Which of the crystals that contain niobium has the wanted effective electron mass

Which of these 14 crystals that contain niobium has an effective electron mass of 0.712 mₑ, within 0.070 mₑ? I answered this with PBEsol calculations in GPAW, one candidate after another.

I list the band gap of each candidate here, as known from earlier calculations.

| candidate | band gap (eV) |
|---|---|
| NbCoGe (half-Heusler) | 1.09 |
| NaNbS3 (R3c) | 0.74 |
| Sc2TaNbO8 (P2) | 3.68 |
| Ba3MgNb2O9 (P-3m1) | 2.83 |
| Nb4Co4SiGe3 (P-43m) | 1.01 |
| Mg2NbAlO6 (Fm-3m) | 1.69 |
| NbAsO4 (Cmmm) | 0.32 |
| LuScTaNbO8 (P2) | 3.68 |
| ScNb2InO8 (P2) | 3.26 |
| LaLuNb2S8 (I-4) | 0.86 |
| LuNbO4 (I4_1/amd) | 3.96 |
| Sc2TaNbO8 (Pnc2) | 2.94 |
| Li2TaNbSe6 (R3) | 0.48 |
| Cs2TaNbO6 (P4/mmm) | 1.34 |

The choice is guided by earlier results for crystals that contain niobium, where a larger band gap has mostly come with a larger effective electron mass. The first run, on LuNbO4, gives 0.966 mₑ. That is too high, so I take a crystal with a smaller band gap: Sc2TaNbO8 (P2), with 3.68 eV. It gives 1.950 mₑ. The result for Sc2TaNbO8 (P2) moved away from the target, against the rule of thumb, so the band gap is not all that counts. I continue the search. To bring the value down I go to a smaller band gap: Mg2NbAlO6 at 1.69 eV gives 0.315 mₑ. Too low, so I move to a larger band gap and pick Ba3MgNb2O9 (2.83 eV). The result is 0.717 mₑ. That matches the target of 0.712 mₑ, so the search ends here after four runs.